The question is which biaxial strain in the (001) plane brings the density of Si2Ge3Sn (I-4m2) to 4.38 g/cm³, within 0.01 g/cm³. Runs with GFN1-xTB in tblite are used to find it. The available runs cover the settings -3, -1.5, 0, +1.5 and +3 %. No other setting can be run.

The initial setting is 0 %. It gives 4.43 g/cm³. The value obtained so far was too high. It is known that stretching a crystal usually lowers its density. The next run therefore used +1.5 %, on the side this points to. It gave 4.38 g/cm³. With this result, the target of 4.38 g/cm³ is met within the tolerance. The search is complete.